I searched 11 crystals that contain sodium for a band gap of 1.43 eV, with a tolerance of 0.10 eV, calculating one candidate at a time with HSE06 in VASP. The table below gives the known mean atomic mass of each candidate.

```
candidate	structure	mean atomic mass (u)
NaNbO3	cubic perovskite	32.78
NaFeSb2O6	R3	41.83
Na3LiC2O6	P-6m2	16.33
NaO	P4_2/mnm	19.49
Na5Li3	Im-3m	16.97
NaFeBi2O6	R3	59.28
Na2ZnSnSe3S	Cm	62.38
NaFeAs2O6	R3	32.47
CsNa2Sb	Heusler	75.16
NaAlSe2	I-42d	51.98
CsNa2P	Heusler	52.47
```

Among crystals that contain sodium, a higher mean atomic mass has mostly gone with a smaller band gap in earlier results. I relied on that when picking candidates. I started with NaNbO3, which gives 3.00 eV. With the value too high, the next candidate is NaAlSe2, with a higher mean atomic mass (51.98 u). It yields 3.72 eV. That result for NaAlSe2 goes against the trend, so the mean atomic mass alone doesn't decide it. I continued from this point. Since the value is too high, the next choice is CsNa2Sb, whose mean atomic mass is higher at 75.16 u. The result is 1.25 eV. To bring the value up, Na2ZnSnSe3S is chosen for its lower mean atomic mass (62.38 u). Result: 1.37 eV. This crystal is the one I was searching for.